### Adjusting thickness of a film with (100) faces in GePbSeS (Pmn2_1) until the minimum direct gap matches the target

Goal: a minimum direct gap of 0.716 eV for GePbSeS (Pmn2_1), within 0.020 eV, by tuning the thickness of a film with (100) faces. Calculations: LDA in PySCF 2.15.1. I used structures relaxed beforehand with PBEsol. My runs have to be done at one of 4.1, 6.1, 8.1 and 10.2 Å.

At 6.1 Å the result is 0.839 eV. That is too high, and one run does not tell me which way to go, so I made a second run at 4.1 Å. It gives 1.349 eV. The last step went the wrong way, so I went to 8.1 Å, on the other side. It gives 0.768 eV. The last step went the right way but not far enough, so I went further, to 10.2 Å. It gives 0.727 eV. This is within tolerance, so the search ends after four runs.